## Which biaxial strain in the (0001) plane gives TiSe2 (P6_3mc) the wanted volume per atom

This search looks for the biaxial strain in the (0001) plane at which the volume per atom of TiSe2 (P6_3mc) comes to 21.5 Å³, within 0.1 Å³, using r2SCAN+D3(BJ) in VASP. The search is limited to the settings -3, -2, -1 and 0 %.

At 0 %, the first calculation yields 22.2 Å³. Because stretching a crystal usually gives it more volume, a result that is too high points to −2 % as the next setting. That run gives 21.5 Å³. The target of 21.5 Å³ is met within the tolerance, so no further run is needed.